**Matching a wanted formation energy within crystals of space group P-3m1**

The aim is to find which of 12 crystals of space group P-3m1 has a formation energy of -3.10 eV/atom to within 0.10 eV/atom. Candidates are taken one at a time and calculated with MACE-MPA-0 in MACE. Earlier calculations provide the mean nearest-neighbour distance of every candidate, as summarized in the following table.

```
candidate   mean nearest-neighbour distance (Å)
Zn2PbS3                                   2.631
Sr3Zr2RuO9                                2.205
Ag3IBr2                                   2.964
ZnCu2SiO4                                 1.871
La2YSc3O9                                 2.140
HfTaN2                                    2.257
ZrTiN2                                    2.206
Ta3CN2                                    2.235
NiCu2Ag                                   2.552
HfMo2N3                                   2.218
K3I2Br                                    3.487
EuCd2As2                                  2.826
```

For crystals of space group P-3m1, earlier calculations show that the formation energy is mostly higher where the mean nearest-neighbour distance is larger. We made use of this trend when choosing candidates.

We start with La2YSc3O9, which gives -3.41 eV/atom.

To bring the value up, we take HfTaN2, which has a larger mean nearest-neighbour distance (2.257 Å). This gives -1.18 eV/atom.

A straight-line estimate through the latest two results gives a mean nearest-neighbour distance of about 2.156 Å. Of the candidates not yet calculated, Sr3Zr2RuO9 lies nearest, at 2.205 Å, and yields -2.88 eV/atom.

After three runs, the search ends without a match. The results so far and the rule that guided the search both point to a wanted crystal with a mean nearest-neighbour distance between 2.140 Å and 2.205 Å, but none of the candidates not yet tried falls in that range. The closest result was that of Sr3Zr2RuO9, at -2.88 eV/atom.